This search covers 11 crystals that contain rubidium. The target is a density of 2.4 g/cm³, with a tolerance of 0.1 g/cm³, and I calculate the candidates singly with PBEsol in VASP 6.6.1. The candidates are listed below with their known values of mean atomic mass.

| candidate | mean atomic mass (u) |
|---|---|
| RbBr (P6_3/mmc) | 82.69 |
| Rb2LiBiCl6 (P4/mmm) | 59.96 |
| Rb2ZnCuCl6 (P-3m1) | 51.26 |
| RbIn6Ag4 (P-6m2) | 109.62 |
| Rb3Bi (P6_3/mmc) | 116.35 |
| RbCaSb (P4/nmm) | 82.44 |
| Rb2LiRhCl6 (P-3m1) | 49.35 |
| Rb4IF3 (Pm-3m) | 65.72 |
| Rb2PbCl6 (Fm-3m) | 65.65 |
| RbK2Cl3 (I4/mmm) | 45.00 |
| RbLi4La (P6/mmm) | 42.02 |

Earlier results for crystals that contain rubidium show that those with a higher mean atomic mass mostly have a higher density, and I used this to guide my choice.

I started with RbCaSb. Its density comes out as 3.4 g/cm³. Since the result is too high, I moved to Rb2PbCl6, whose mean atomic mass is lower at 65.65 u. The result is 3.7 g/cm³. The result for Rb2PbCl6 moved away from the target, against the rule of thumb, so the mean atomic mass is not all that counts. I continue the search. Since the result is too high, I moved to RbK2Cl3, whose mean atomic mass is lower at 45.00 u. The result is 2.3 g/cm³. This crystal is the one that matches the target of 2.4 g/cm³, so the search is complete.